### Search over strain along [1-100] under uniaxial stress for a target mean nearest-neighbour distance of ZnCdTeSe (P3m1)

The question is which strain along [1-100] under uniaxial stress brings the mean nearest-neighbour distance of ZnCdTeSe (P3m1) to 2.5753 Å within 0.0010 Å. It is answered by runs with PBE in GPAW 26.7.0. Runs are possible only at -4.5, -3, -1.5 and 0 %.

At 0 %, the first calculation gives 2.5816 Å. So far the value is too high. It is known that stretching a crystal usually moves its atoms apart. This points to -1.5 % as the next setting. The result is 2.5747 Å. The result is close enough to the target. No further runs are needed. An exact value of 2.5753 Å would lie at about -1.37 %, by interpolation between the runs.